Picking one of the crystals that contain selenium by its effective hole mass

We search 12 crystals that contain selenium for an effective hole mass of 0.120 mₑ, allowing a deviation of 0.030 mₑ. The calculations, one candidate at a time, use SCAN in VASP. The crystal structures used here had been relaxed beforehand with PBEsol. For every candidate the minimum direct gap is known from earlier calculations, and the table below summarises these values.

| candidate | minimum direct gap (eV) |
|---|---|
| Pb4Se3S (I4/mmm) | 0.444 |
| MgPbTeSe (R3m) | 1.304 |
| KAlSe2 (C2/c) | 3.352 |
| KFeSe2 (C2/c) | 1.048 |
| AlGaSe3 (Cm) | 1.293 |
| GaInSeS (Pmn2_1) | 1.700 |
| MgCd4Te2Se3 (R3m) | 0.695 |
| Zn3Se2S (Imm2) | 2.044 |
| MgZn3Se4 (Cm) | 2.058 |
| SiSnSe4 (C2) | 1.275 |
| Mg2Pb3SeS4 (R3m) | 1.099 |
| MgZn4Te2Se3 (R3m) | 1.198 |

Among crystals that contain selenium, earlier results show that the effective hole mass is mostly larger when the minimum direct gap is larger, which gives us a sensible order in which to test the candidates.

As a first candidate we take MgCd4Te2Se3, which gives 0.279 mₑ.

The result lies above the target. Following the rule of thumb, we pick a crystal whose minimum direct gap is smaller, namely Pb4Se3S (0.444 eV), and obtain 0.106 mₑ.

This matches the target of 0.120 mₑ, so the search stops after two runs.